Using PET-MAD-S 1.6 in UPET 0.3.1, we determine at which biaxial strain in the (001) plane the strain normal to the plane of ScGe2SbTe2 (P4mm) comes to -0.67 %, within 0.10 %. The runs were limited to -1, -0.5, +0.5 and +1 %, and any answer has to be chosen from among these settings.

The first run, at -1 %, gives 1.19 %.

The value so far is too high. Since a crystal that is stretched in a plane usually gets thinner across it, the next setting to try is +0.5 %, which gives -0.64 %.

This is close enough to -0.67 % to stop, after two runs in total.